### Search over strain along [11-20] under uniaxial stress for a target effective hole mass in Mg6ZnO7 (R-3m)

Below, the strain along [11-20] under uniaxial stress is varied for Mg6ZnO7 (R-3m) until its effective hole mass lies within 0.01 mₑ of 1.63 mₑ. The calculations were done in SIESTA 5.4.2 with PBEsol. The crystal structures were relaxed beforehand with a different method, r2SCAN. Calculations are available only at the following settings: -1, 0, +1 and +2 %.

We start at −1 %, which gives 1.48 mₑ. With the first run at the edge of the range and its value too low, there is just one direction left. We continue with +1 % and obtain 1.59 mₑ. A linear estimate from the last two runs puts the target near +1.7 %. We use the closest available setting, +2 %, and get 1.63 mₑ. With this result the target of 1.63 mₑ is met, and the search ends.

For reference, all of these runs are collected in the following table, in the order they were carried out.

| strain (%) | hole mass (mₑ) |
|---|---|
| −1 | 1.48 |
| 1 | 1.59 |
| 2 | 1.63 |